Which of the 8 films that contain cadmium has an ionisation energy within 0.05 eV of 4.57 eV? I calculated the candidates in turn with PBEsol, using GPAW. The table below gives the mean nearest-neighbour distance of the candidates, taken from earlier calculations.

```
candidate         crystal structure    film  mean nearest-neighbour distance (Å)
ZnCdSeS(11-20)                 P3m1   8.1 Å                                2.361
CaCdAsBr(11-20)               P-6m2   9.6 Å                                2.686
Cd2SeS(100)                  Pmn2_1   8.4 Å                                2.501
ZnCd2Te3(11-20)                P3m1   4.5 Å                                2.647
Na2CdCl4(010)                  Pbam  11.8 Å                                2.624
Cd5HgTe3Se3(010)                 Cm   6.7 Å                                2.638
Na4ZnCdS4(001)                 I222  16.3 Å                                2.542
CdSnPbTe3(11-20)               P3m1   8.8 Å                                2.900
```

For films that contain cadmium, previous results indicate that the mean nearest-neighbour distance and the ionisation energy tend to move in opposite directions: where the mean nearest-neighbour distance is larger, the ionisation energy is mostly lower. This informs the order of candidates.

The calculation for Cd2SeS(100), the first candidate, gives 5.84 eV.

The value is too high. Moving to a larger mean nearest-neighbour distance, the next candidate was CaCdAsBr(11-20), with 2.686 Å, and it gave 4.54 eV.

The result agrees with 4.57 eV, which identifies this crystal as the one sought.